To find which of 11 crystals that contain calcium has a refractive index of 2.126 within 0.030, I calculated the refractive index for one candidate at a time with PBEsol in Quantum ESPRESSO. Earlier calculations give the following band gaps for the candidates:

| candidate | structure | band gap (eV) |
|---|---|---|
| CaF2 | fluorite | 7.2 |
| Ca2OsH6 | Fm-3m | 2.6 |
| BaCaZrHfO6 | F-43m | 3.4 |
| Ca2NCl | R-3m | 2.2 |
| SrCa2As2 | P-3m1 | 1.4 |
| SrCaNF | R3m | 1.8 |
| CaCN2 | R-3m | 3.5 |
| CaSi6N8 | Imm2 | 3.1 |
| Ca2AsCl | P3m1 | 1.7 |
| CsCaF3 | cubic perovskite | 7.1 |
| Ca2AsBr | P3m1 | 1.8 |

What helps in picking candidates is that, for crystals that contain calcium, earlier results mostly pair a larger band gap with a lower refractive index.

First up is CaCN2, with a refractive index of 1.859. The result is below the target, so I moved to a crystal with a smaller band gap, namely SrCaNF (1.8 eV). That gives 2.144. So this crystal is the one, found after two runs.